I am searching 13 crystals that contain molybdenum for a mean nearest-neighbour distance of 2.39 Å, within 0.03 Å, calculating one candidate at a time with PET-MAD-S 1.6 in UPET.

The table below gives the mean atomic mass of each candidate, which I already had.

| candidate | mean atomic mass (u) |
|---|---|
| W3MoS12 (P4mm) | 64.51 |
| VMoC2 (R3m) | 42.73 |
| Ta2Mo5 (I4/mmm) | 120.24 |
| Ta3Mo (P2/m) | 159.70 |
| NbV8MoSi6 (I-42m) | 47.81 |
| PtMoS4 (Imma) | 69.88 |
| V2MoO8 (Cmm2) | 29.62 |
| WMo (C2/m) | 139.90 |
| W2MoSe9 (Cmmm) | 97.86 |
| TaMo5N6 (C2/m) | 62.06 |
| W7Mo (Pm-3) | 172.85 |
| MoAs (I4_1md) | 85.44 |
| MoGeO2 (R-3m) | 50.14 |

From what I have seen before for crystals that contain molybdenum, the mean atomic mass and the mean nearest-neighbour distance tend to rise together. I pick candidates on that basis.

Starting with MoGeO2, I get a mean nearest-neighbour distance of 2.10 Å. Below target. Next candidate: MoAs, mean atomic mass 85.44 u, which is higher. It gives 2.55 Å. The linear estimate from the last two results is a mean atomic mass of about 72.89 u. The closest remaining candidate is PtMoS4, at 69.88 u, which gives 2.41 Å. The result for PtMoS4, 2.41 Å, is close enough to 2.39 Å. That took three runs.